At which strain along [100] under uniaxial stress does the density of NiPtIr2Si4 (Pm) come to 10.98 g/cm³, within 0.01 g/cm³? We answer this with calculations using PBE in VASP. Calculations were possible only at -1.2, 0, +1.2 and +2.4 %.

At 0 %, the first calculation gives 10.95 g/cm³. The value so far is too low. Since stretching a crystal usually lowers its density, the next setting should lie on the side that corrects this, so we try -1.2 %, which gives 11.00 g/cm³. The results for -1.2 % and 0 %, two neighbouring settings, bracket the target of 10.98 g/cm³, but each lies outside the tolerance. The nearest is the one for -1.2 %, which gives 11.00 g/cm³. A straight line between the two results crosses the target at about -0.7 %.